At which biaxial strain in the (001) plane does the band gap of AlGa2BN4 (Pm) reach 3.55 eV, within 0.02 eV? This is answered with HSE06@PBE calculations in GPAW. Before these calculations, all structures had been relaxed with PBEsol. The available settings are limited to -3, -2, -1 and 0 %.

Run 1 at 0 % yields 3.82 eV.

Run one sat at the edge of the available settings and came out too high. With one side left to search, -2 % is next. Result: 3.54 eV.

The result lies within tolerance. Total: two runs.